The aim is to find which of 14 films with (11-20) faces has an ionisation energy of 4.9 eV, within 0.1 eV. The ionisation energy is calculated for one candidate at a time with PBE in VASP 6.6.1.

The following values of the band gap come from earlier calculations on the candidates.

| candidate | crystal structure | film | band gap (eV) |
|---|---|---|---|
| GaAl3N4(11-20) | P3m1 | 7.9 Å | 2.3 |
| InAlN2(11-20) | R3m | 5.0 Å | 0.4 |
| KBrO3(11-20) | R3m | 9.1 Å | 4.3 |
| Cu3AuSO(11-20) | R3m | 9.8 Å | 0.8 |
| ScH2Cl(11-20) | P6/mmm | 3.6 Å | 2.5 |
| Al3GaSb2P2(11-20) | R3m | 4.2 Å | 1.7 |
| AlInSbP(11-20) | P3m1 | 6.5 Å | 0.8 |
| ZnGeN2(11-20) | P3m1 | 4.8 Å | 0.5 |
| GaAlP2(11-20) | P3m1 | 3.9 Å | 2.1 |
| SrAuBi(11-20) | P6_3/mmc | 4.9 Å | 0.7 |
| InBP2(11-20) | R3m | 7.4 Å | 0.6 |
| ZnAlInO4(11-20) | R3m | 8.2 Å | 1.6 |
| Mg3Se2S(11-20) | P3m1 | 4.2 Å | 3.2 |
| ZnCdSeS(11-20) | P3m1 | 6.2 Å | 2.0 |

For films with (11-20) faces, earlier results link a larger band gap with a higher ionisation energy in most cases. Candidates are picked on that basis. The first candidate is Al3GaSb2P2(11-20), with an ionisation energy of 5.4 eV. To bring the value down, Cu3AuSO(11-20) is calculated next, with a smaller band gap of 0.8 eV. It yields 5.2 eV. The result is too high, so the next candidate has a smaller band gap: InAlN2(11-20), at 0.4 eV. It gives 4.9 eV. With this result the target of 4.9 eV is met, and the search stops after three runs.